**Choosing the biaxial strain in the (010) plane that gives TaNbP2 (Pmm2) a wanted density**

The task is to find the biaxial strain in the (010) plane that gives TaNbP2 (Pmm2) a density of 8.799 g/cm³. The result may differ from the target by 0.008 g/cm³. Each run uses r2SCAN in VASP. We can run calculations at the following settings only: -1.5, -1, -0.5 and 0 %.

At −1.5 %, the first run gives 8.960 g/cm³.

At this point the value is too high. The relevant fact is that stretching a crystal usually lowers its density. This points to −1 % as the next setting. The run gives 8.908 g/cm³.

The last two runs define a straight line. That line meets the target at about +0.05 %. The next run is at the nearest available setting, 0 %, and gives 8.802 g/cm³.

The result lies within the tolerance. The search took three runs in total.